The question here concerns NiRu5Si3Ge3 (Imm2): what strain along [010] under uniaxial stress brings its volume per atom to 12.781 Å³, give or take 0.005 Å³? Calculations with PET-OMAD-S, carried out in UPET, provide the answer. Runs can be made at 0, +0.8, +1.6 and +2.4 %, but not at values in between or beyond these.

A first calculation at 0 % returns 12.750 Å³.

The result up to this point is too low. It is known that stretching a crystal usually gives it more volume, so the setting has to be shifted accordingly, and with +1.6 % the calculation gives 12.815 Å³.

From the last two points, a straight line hits the target at about +0.76 %. Running at +0.8 %, as close as the settings allow, yields 12.782 Å³.

That is within the tolerance around the target of 12.781 Å³, which brings the search to an end.

To close this part, the table below summarizes every run in the sequence in which it was carried out.

| strain (%) | volume per atom (Å³) |
|---|---|
| 0 | 12.750 |
| 1.6 | 12.815 |
| 0.8 | 12.782 |